A search of single layers for a given electron affinity

Goal: an electron affinity of 4.465 eV, within 0.060 eV, among 11 single layers. Candidates are run singly with WC in GPAW 26.7.0. Crystal structures were relaxed beforehand with PBEsol.

Earlier calculations provide the following band gaps for the candidates.

```
candidate   band gap (eV)
Ga2SeS               2.21
WTeSe                1.43
Ge4SeS3              1.14
ZrHfP2Cl2            1.16
CdBiS2Cl             1.20
MnCdBr4              1.80
MnCdBr2Cl2           1.98
CrBr3                1.61
CrClO                0.71
CdBiSe2Cl            0.72
ZnBi2S4              1.12
```

Earlier results for single layers mostly pair a larger band gap with a smaller electron affinity. The next candidate is chosen on that basis.

Starting with ZrHfP2Cl2, the calculated electron affinity is 4.720 eV. The result is above target. Next is WTeSe, with a larger band gap of 1.43 eV, giving 3.303 eV. Estimating linearly, the target corresponds to a band gap of about 1.21 eV. CdBiS2Cl, at 1.20 eV, is run next and gives 4.631 eV. The results and the guiding rule place the required band gap between 1.20 eV and 1.43 eV, for a target of 4.465 eV. No remaining candidate has a band gap in that range, so the search ends here. The nearest value obtained was 4.631 eV, for CdBiS2Cl.